This entry searches for the share of P replaced by Si at which B6AsP5 (Cm) has a lattice parameter c of 9.059 Å, within 0.004 Å. All runs use LDA in CP2K. Runs are available only at 0, 6.67, 10 and 20 %.

The search starts at 10 %. The result is 9.082 Å. That is too high. One run does not show which way to go. A second run is made at 0 %. It gives 9.061 Å. That is close enough to 9.059 Å. Search done after two runs.